Among crystals that contain antimony: a crystal with a specified band gap

The aim is to find, among 14 crystals that contain antimony, one with a band gap of 3.0 eV, to within 0.1 eV. The band gap is calculated with PBE+D3 in SIESTA, one candidate at a time. Structures come from an earlier relaxation with PBEsol.

Listed below is the mean atomic mass of each candidate, known beforehand.

<table>
<tr><th>candidate</th><th>structure</th><th>mean atomic mass (u)</th></tr>
<tr><td>ZnSnSb2</td><td>I-42d</td><td>106.90</td></tr>
<tr><td>Ga5SbAs4</td><td>Cm</td><td>77.01</td></tr>
<tr><td>GaInSb2</td><td>Cm</td><td>107.02</td></tr>
<tr><td>In5Sb2P3</td><td>I-4m2</td><td>91.05</td></tr>
<tr><td>Al3Ga2SbAs4</td><td>R3m</td><td>64.18</td></tr>
<tr><td>AlIn2SbAs2</td><td>Imm2</td><td>88.04</td></tr>
<tr><td>GaBSbAs</td><td>R3m</td><td>69.30</td></tr>
<tr><td>KSbO3</td><td>R-3</td><td>41.77</td></tr>
<tr><td>Al3InSb2As2</td><td>C2</td><td>73.64</td></tr>
<tr><td>Ga3SbAsP</td><td>Imm2</td><td>72.80</td></tr>
<tr><td>Ga5SbAs4</td><td>Imm2</td><td>77.01</td></tr>
<tr><td>Al2GaInSb4</td><td>Cm</td><td>90.69</td></tr>
<tr><td>AlGaInSb3</td><td>P3m1</td><td>96.13</td></tr>
<tr><td>Al4GaSb3P2</td><td>R3m</td><td>60.49</td></tr>
</table>

The choice is guided by earlier results for crystals that contain antimony: where the mean atomic mass is higher, the band gap is mostly smaller. First comes AlIn2SbAs2. Its band gap is 0.1 eV. Too low, so the search moves to a lower mean atomic mass and takes Al4GaSb3P2, with 60.49 u. The result is 0.3 eV. Below target. Next is KSbO3, whose mean atomic mass is lower, at 41.77 u. It returns 2.9 eV. This crystal is the one sought, and the search ends.